## Tuning the mean nearest-neighbour distance of ZrN (NiAs type) by biaxial strain in the (11-20) plane

We determine the biaxial strain in the (11-20) plane for which the mean nearest-neighbour distance of ZrN (NiAs type) comes to 2.2810 Å, within 0.0020 Å, by a sequence of calculations with SCAN in VASP 6.6.1. At settings other than -1.5, -1, -0.5 and 0 %, no runs could be done.

The search begins at 0 %, where the result is 2.2927 Å. The current result is too high, and stretching a crystal usually moves its atoms apart. This fixes the side on which the next setting is chosen. At -0.5 % the calculation gives 2.2803 Å. At -0.5 % the value is 2.2803 Å, which satisfies the target. In all, two runs were required.